Target: a mean nearest-neighbour distance of 2.75 Å for Au (I4/mmm), within 0.01 Å, to be reached by adjusting the thickness of a film with (100) faces. Runs use EAM in LAMMPS 22 Jul 2025. Runs are possible only at 5.1, 8.5, 11.9 and 15.2 Å.

First run at 5.1 Å gives 2.68 Å. The first run used an extreme setting and gave a value that is too low, so only settings on one side remain. Next is 8.5 Å, which gives 2.71 Å. Not far enough yet. The next run, further along at 11.9 Å, gives 2.73 Å. The last step went the right way but not far enough, so the next run is at 15.2 Å, further on. It gives 2.75 Å. Target reached within the tolerance after four runs, so no further runs are needed.